# Determination of the pressure at which Li2Cd2AsN (R3m) attains a specified lattice parameter a

This entry documents a search for the pressure at which Li2Cd2AsN (R3m) attains a lattice parameter a of 4.102 Å (tolerance 0.010 Å), using PET-OMat-S in UPET. Calculations are available only at the following settings: 0, 5, 10 and 15 GPa.

A first calculation at 10 GPa gives 4.015 Å.

As pressure usually shortens the lattice parameters, and the value obtained so far was too low, the search continued with 0 GPa. The result was 4.204 Å.

A straight line through the last two runs reaches the target at about 5.4 GPa. The nearest available setting is 5 GPa, which gives 4.096 Å.

The result is close enough to 4.102 Å, so no further runs are needed. The search took three runs.